**Which of the crystals that contain tin has the elastic constant C13 we want?**

Among 14 crystals that contain tin, we want one whose elastic constant C13 comes to 36.88 GPa, within 3.00 GPa. The calculations use PET-OMAD-S in UPET, one candidate at a time.

Here is the volume per atom for each candidate, as found in earlier calculations:

```
candidate           volume per atom (Å³)
SiSn (wurtzite)                     26.9
SnPbC2 (P-4m2)                      17.0
ZnHgSnSe4 (I-4)                     26.7
Ge2Sn3C (I-4m2)                     23.8
InAg3Au3Sn (P-6m2)                  18.1
CdSnO3 (R-3)                        13.0
Si2Ge3SnN8 (R-3m)                    9.9
Sn5Te4Se (I4/mmm)                   30.1
K2HgSnTe4 (I-42m)                   32.9
SnTe (R3m)                          31.0
SiSn9 (R3m)                         33.2
SnPbSeS (P3m1)                      26.6
Si2Ge3Sn3 (P3m1)                    26.2
Ge5SnPb4 (I-4)                      31.0
```

For crystals that contain tin, a larger volume per atom mostly goes with a lower elastic constant C13, as earlier results show. That helps us decide which candidate to try.

The first candidate is InAg3Au3Sn, which gives 94.81 GPa.

Too high. So we look for a larger volume per atom and choose SnTe, at 31.0 Å³. Its result is 37.24 GPa.

This crystal meets the target of 36.88 GPa, so no more candidates need to be checked. In total the search took two runs.